Among 13 crystals of three elements, one with a band gap of 2.67 eV ± 0.20 eV is sought. Each candidate is calculated in turn, using HSE06 in VASP. The crystal structures were relaxed beforehand with PBEsol. Candidates, with mean atomic mass as already known:

```
candidate,structure,mean atomic mass (u)
Sc3AlN4,I4/mmm,27.2
ScGaN2,Fd-3m,35.7
ScBiO3,R3m,60.4
MgZn2O3,I-4m2,33.8
BeCd2Te3,P3m1,102.8
Ca2OsH6,Fm-3m,30.7
TaCrTe4,Cmmm,123.9
TiPb3O5,I4/mcm,83.3
LiAsF6,R-3,24.5
LaAlO3,R-3c,42.8
Sn4PbS5,I4/mmm,84.2
Ge2TeSe,R3m,88.0
Si4GeSn,Cm,50.6
```

Among crystals of three elements, a higher mean atomic mass mostly goes with a smaller band gap, according to earlier results. The search uses this. First candidate: ScBiO3. Its band gap is 4.15 eV. Above target. TiPb3O5, whose mean atomic mass is higher at 83.3 u, gives 2.61 eV. This is the crystal that was sought. The search ends.